The minimum optical phonon frequency of MgZn3O4 (Pmm2) is to be brought to 89.9 cm⁻¹, within 0.4 cm⁻¹, by choice of the biaxial strain in the (001) plane. Runs at several settings are calculated with PET-OMat-S in UPET. Only the settings -3, -2, -1 and 0 % can be used for the runs.

The first run is made at 0 %, and 95.9 cm⁻¹ is obtained. Too high a value was returned by the first run, made at an extreme setting. This left settings on a single side, of which -2 % was taken next. It gave 90.1 cm⁻¹. With this, the target of 89.9 cm⁻¹ is met within the tolerance, and the search is ended.